The question addressed is at which biaxial strain in the (0001) plane the volume per atom of PdTe2 (CdI2 type) comes to 23.727 Å³, within 0.030 Å³. It is answered with PBEsol calculations in the unnamed code. Runs are restricted to -1, 0, +1 and +2 %.

The first run, at 0 %, gives 23.910 Å³.
Because stretching a crystal usually gives it more volume, and the value so far is too high, the search was moved to -1 %. A value of 23.713 Å³ was found.
The tolerance is met, and the search is concluded after two runs.
Interpolation between the runs places exactly 23.727 Å³ at about -0.93 %.